A search among crystals of space group Cc for a chosen Debye temperature

Among 11 crystals of space group Cc, I looked for one with a Debye temperature of 545.91 K, within 8.00 K, calculating the Debye temperature with SevenNet-l3i5 in SevenNet for one candidate at a time. As a starting point, here are the mean nearest-neighbour distances of the candidates from earlier calculations.

```
candidate,mean nearest-neighbour distance (Å)
Si2CSO,1.799
TiSiN2O,1.720
SiCO4,1.421
HfWO5,1.901
NbAsO5,1.813
GeCO4,1.456
VWO5,1.846
Mg2SiGeO6,1.757
AlGaPbO4,1.865
ZrSiN2O,1.743
HfSiN2O,1.735
```

In earlier results for crystals of space group Cc, the mean nearest-neighbour distances and Debye temperatures mostly move in opposite directions, a larger mean nearest-neighbour distance going with a lower Debye temperature. I used this when choosing among the candidates.

The first candidate was VWO5, for which the Debye temperature came out as 446.96 K.

To bring the value up, the next crystal needed a smaller mean nearest-neighbour distance. I took TiSiN2O, with 1.720 Å, and the result was 538.61 K.

The target is met by TiSiN2O, at 538.61 K, after two runs in all.